# The biaxial strain in the (001) plane at which In3Sb2As (I4/mmm) reaches a given mean nearest-neighbour distance

The question here is what biaxial strain in the (001) plane brings the mean nearest-neighbour distance of In3Sb2As (I4/mmm) to 2.927 Å, within 0.003 Å. Runs with PBE in Quantum ESPRESSO 7.5 are used to find it. The settings covered by the runs are -4.5, -3, -1.5 and 0 %. No other settings can be checked with this data.

A first run is made at -4.5 %. It gives 2.858 Å. So far the value is too low. It is known that stretching a crystal usually moves its atoms apart. This points to -1.5 % as the next setting, and the run there gives 2.904 Å. Following a straight line through the two most recent runs, the target would be met at roughly 0.0 %. At 0 %, the nearest setting, the result is 2.926 Å. That meets the target: at 0 %, the result is 2.926 Å. The search took three runs.